## Choosing one of the crystals of three elements by its elastic constant C33

In this part I wanted to find out which of 12 crystals of three elements has an elastic constant C33 of 110.8 GPa, within 10.0 GPa. I calculated the elastic constant C33 for one candidate at a time with MACE-MPA-0+D3(BJ) in MACE 0.3.16.

The following table shows the formation energy of the candidates, as known from earlier calculations.

```
candidate  structure  formation energy (eV/atom)
Mg3Zn2O5        R-3m                     −2.3744
Pb2CO2         I-4m2                      0.1224
NaSbO3        P4/mbm                     −1.8046
PtSnS4          P3m1                     −0.4940
Al5As3P2         R3m                     −0.4800
GeSn2Se6       P-31m                     −0.3303
NaTaO3           R-3                     −2.8297
CaZnO2           R3m                     −2.2196
Na3AgO2         R-3m                     −0.9538
AlInS3           R32                     −0.8823
LuGaO3           R3c                     −2.9686
Zn2PbI6          R3m                     −0.8253
```

Since earlier results for crystals of three elements show that a higher formation energy mostly means a lower elastic constant C33, I used the formation energy to decide where to look next.

The first candidate I calculated was Al5As3P2, and its elastic constant C33 came out as 166.7 GPa.

Because the result was too high, I looked for a higher formation energy and chose Pb2CO2 at 0.1224 eV/atom. I got 117.0 GPa.

So this is the crystal I was searching for, and I stopped at this point.